### Search over pressure for a prescribed lattice parameter c of LaYGa2O6 (P4/mmm)

At which pressure does the lattice parameter c of LaYGa2O6 (P4/mmm) come to 7.6905 Å within 0.0040 Å? This was determined from a series of PBE calculations performed with VASP 6.6.1. Runs are available at 0, 2, 4 and 6 GPa and at no other settings.

At 0 GPa, the calculated value is 7.7463 Å. Given that pressure usually shortens the lattice parameters, and that the value found so far is too high, the search continues at 2 GPa. The result there is 7.7185 Å.

A straight line through the last two runs reaches the target at about 4.0 GPa. The nearest available setting is 4 GPa, which gives 7.6917 Å. This lies within the tolerance, and the search ends here.